The question is which of 8 crystals that contain barium reaches a density of states near the Fermi level of 0.989 states/eV per atom, within 0.030 states/eV per atom. Each candidate is calculated in turn, with TPSS in VASP 6.6.1. Earlier calculations give the volume per atom of each candidate. The table lists them.

```json
[
  {"candidate": "BaPtGe (P-6m2)", "volume per atom (Å³)": 26.49},
  {"candidate": "BaSi2 (CdI2 type)", "volume per atom (Å³)": 25.15},
  {"candidate": "BaPtSn (P-6m2)", "volume per atom (Å³)": 29.55},
  {"candidate": "Ba2TaBiO6 (P4/mmm)", "volume per atom (Å³)": 16.02},
  {"candidate": "BaSi2 (P6/mmm)", "volume per atom (Å³)": 24.70},
  {"candidate": "BaC2 (P6/mmm)", "volume per atom (Å³)": 12.42},
  {"candidate": "Ba3GaO (Pm-3m)", "volume per atom (Å³)": 31.82},
  {"candidate": "Ba2AlOsSe6 (Fm-3m)", "volume per atom (Å³)": 25.32}
]
```

Earlier data on crystals that contain barium: volume per atom and density of states near the Fermi level mostly rise together. So a larger volume per atom points to a higher density of states near the Fermi level. This guides the selection.

BaPtSn is calculated first. The density of states near the Fermi level is 0.812 states/eV per atom. This is too low. The next choice is Ba3GaO, whose volume per atom is larger, at 31.82 Å³. It gives 0.976 states/eV per atom. This crystal meets the target. The search is complete.